Volume per atom of Al3NiRu (I4mm) as a function of pressure

Target: a volume per atom of 13.195 Å³ for Al3NiRu (I4mm), within 0.030 Å³. Setting varied: pressure. Method: PBE in VASP. Values are available at 0, 2.5, 5 and 7.5 GPa. Other settings have no entries.

First run: at 7.5 GPa, 12.815 Å³. The current value is too low. The next setting is 5 GPa, because pressure lowers the volume per atom. The result is 12.989 Å³.

By a straight line through the last two points, the target lies at about 2.0 GPa. Nearest setting: 2.5 GPa. Result: 13.177 Å³. This is close enough to 13.195 Å³. The search is complete.